**Finding the biaxial strain in the (001) plane that gives Mg2VInO6 (Cc) a target mean nearest-neighbour distance**

The question addressed here is what biaxial strain in the (001) plane gives Mg2VInO6 (Cc) a mean nearest-neighbour distance of 1.904 Å, to within 0.001 Å. Each step is a calculation with r2SCAN, carried out in VASP. The available settings are limited to 0, +1, +2 and +3 %.

Run 1 is at 0 % and gives 1.897 Å. The value so far is too low. Since stretching a crystal usually moves its atoms apart, the next run used +2 %, which gave 1.907 Å. A straight line through the last two runs reaches the target at about +1.4 %. The nearest available setting is +1 %, which gives 1.902 Å. The search ends without a match. The target of 1.904 Å lies between the results for +1 % and +2 %, which are neighbours among the available settings, yet both are outside the tolerance. +1 % comes closest with 1.902 Å. Interpolating linearly gives roughly +1.4 %.